To find an elastic constant C44 of 208 GPa within 2 GPa among 14 crystals of three elements, we calculated the candidates one at a time with PBE+D4 in CP2K. The table below lists the volume per atom of each candidate, as found in earlier calculations.

```
candidate	structure	volume per atom (Å³)
Al2SbAs	P-4m2	25.930
Al3BN4	P-43m	9.197
La2Se2S	P-6m2	34.427
Al3SbAs2	I-4m2	24.825
Al2SeS	P-6m2	22.784
Al2InAs3	P3m1	24.677
In2SeS	P-6m2	27.702
K3SbTe4	I-43m	37.480
Al2SbAs	P3m1	25.957
KBiO2	R-3m	17.663
Li4SeS	R-3m	16.444
BaLiH3	cubic perovskite	12.418
GaInSe2	P-6m2	26.803
Zn2SeS	P-4m2	21.177
```

The choice is guided by earlier results for crystals of three elements, where the elastic constant C44 is mostly lower when the volume per atom is larger.

First up is BaLiH3. Its elastic constant C44 comes out at 44 GPa. That is too low, so next comes a crystal with a smaller volume per atom: Al3BN4, at 9.197 Å³. It gives 209 GPa. This is the crystal the search was after, found after two runs.